The aim is to find the pressure that gives Ta2S5 (Cmmm) a lattice parameter c of 4.7002 Å, to within 0.0030 Å. Runs with PET-OMAD-S in UPET 0.3.1 settle the question. Runs are available only at the following settings: 0, 1.5, 3 and 4.5 GPa.

A first run at 0 GPa yields 4.7191 Å. At this point the value is too high. We know that pressure usually shortens the lattice parameters. Following that, the next choice is 3 GPa, and the result is 4.6826 Å. From a straight line through the two latest results, the target should be reached at roughly 1.6 GPa. At 1.5 GPa, the nearest setting available, the result is 4.7005 Å. That falls within the tolerance, which completes the search in three runs.